At which share of Sb replaced by As does the lattice parameter b of AlGa2InSb4 (Pm) reach 4.272 Å, within 0.020 Å? We answer this with PBEsol calculations in the unnamed code. The calculations can be set up for the following settings and no others: 0, 25, 50, 75 and 100 %.

The search begins at 0 %, with a result of 4.386 Å. The first result, taken at an end of the range, was too high. This leaves only one direction open. Running with 50 % gives 4.214 Å.

Fitting a straight line to the last two results puts the target near 33 %. The run at 25 %, the nearest setting, gives 4.310 Å. Between the neighbouring settings 25 % and 50 % the result passes the target of 4.272 Å, yet neither falls within the tolerance. The closer one is 25 %, at 4.310 Å. By linear interpolation the target would be reached at about 35 %.